**Screening crystals of three elements for a target minimum direct gap**

To find a crystal among 11 crystals of three elements with a minimum direct gap of 0.86 eV (within 0.10 eV), candidates were calculated one after another at the MS2 level using VASP.

Table entries below give the formation energy of each candidate as known from earlier calculations.

\begin{tabular}{lr}
\hline
candidate & formation energy (eV/atom) \\
\hline
SrMg2N2 (P-3m1) & -0.778 \\
MgZrO3 (P4mm) & -2.952 \\
CaAs2C (R-3m) & 0.271 \\
LaYO3 (R-3c) & -3.627 \\
Cs2PtSi2 (P-3m1) & 0.111 \\
HgPbSe2 (P-4m2) & -0.188 \\
CsYS2 (R-3m) & -2.021 \\
LaNbO4 (P-4m2) & -2.910 \\
LaAlO3 (cubic perovskite) & -3.552 \\
GaInP2 (P-4m2) & -0.293 \\
CsCdCl3 (cubic perovskite) & -1.573 \\
\hline
\end{tabular}

Since earlier results for crystals of three elements show that a higher formation energy mostly goes with a smaller minimum direct gap, the candidates are chosen with this in mind. Calculated first, MgZrO3 has a minimum direct gap of 2.95 eV. With the result above the target, we turned to SrMg2N2, whose formation energy of -0.778 eV/atom is higher, and found 2.11 eV. The value lies above the target, and the next candidate, CaAs2C, has a higher formation energy of 0.271 eV/atom. It yields 0.92 eV. The search therefore ends with this crystal, which is the one that was sought.